A search among crystals of space group Cm for a given Young's modulus

We look for a crystal among 14 crystals of space group Cm whose Young's modulus is 224 GPa, to within 10 GPa. Each candidate is calculated in turn with PET-OMAD-S, using UPET.

Earlier calculations provide the volume per atom for every candidate, as summarised below.

| candidate | volume per atom (Å³) |
|---|---|
| In4BP5 | 21.984 |
| ScAl2B5P8 | 14.554 |
| Si3Ge5Sn2 | 23.865 |
| ZnHgS2 | 22.061 |
| Ta5NbN3 | 13.116 |
| Si9Ge2Sn | 21.442 |
| Mg2Zn4Te3S3 | 24.774 |
| WMoSi2Ge2 | 14.084 |
| Ta5WN6 | 11.129 |
| Cd5SeS4 | 25.374 |
| Si3GeSnC3 | 13.772 |
| TaNbSb2 | 20.722 |
| Si6Ge5Sn | 22.104 |
| Al7InAs3P5 | 21.911 |

In earlier results for crystals of space group Cm, crystals with a larger volume per atom were mostly found to have a lower Young's modulus. This is taken into account when selecting the next candidate. Starting with Si6Ge5Sn, we obtain a Young's modulus of 101 GPa. The result lies below the target. We therefore move to a smaller volume per atom and calculate ScAl2B5P8 (14.554 Å³), which yields 148 GPa. This is too low, so a crystal with a smaller volume per atom is next: Ta5WN6, whose volume per atom is 11.129 Å³. It gives 441 GPa. From a linear estimate through the last two results, the target lies near a volume per atom of 13.666 Å³. The closest remaining candidate is Si3GeSnC3, at 13.772 Å³, which gives 222 GPa. This is the crystal that was looked for, so the search ends here.